Finding the right pressure for a chosen mean nearest-neighbour distance in NaN3 (C2/m)

The goal is a mean nearest-neighbour distance of 1.4714 Å for NaN3 (C2/m), give or take 0.0020 Å. The question is what pressure gets there. We use rev-vdW-DF2 calculations in CP2K to find out. Runs were possible at a fixed set of settings only. These were 0, 1.5, 3, 4.5 and 6 GPa.

A first calculation at 0 GPa gives 1.5056 Å.

The search tries 3 GPa next and gets 1.4838 Å. The reason for this choice is simple. The value was too high, and pressure usually brings the atoms closer together.

A straight line through the last two runs hits the target at about 4.7 GPa. The nearest available setting is 4.5 GPa. It gives 1.4768 Å.

Draw a straight line through the last two points. It reaches the target near 5.7 GPa. At 6 GPa, the nearest option, the result is 1.4709 Å.

That meets the target of 1.4714 Å, so the search is over.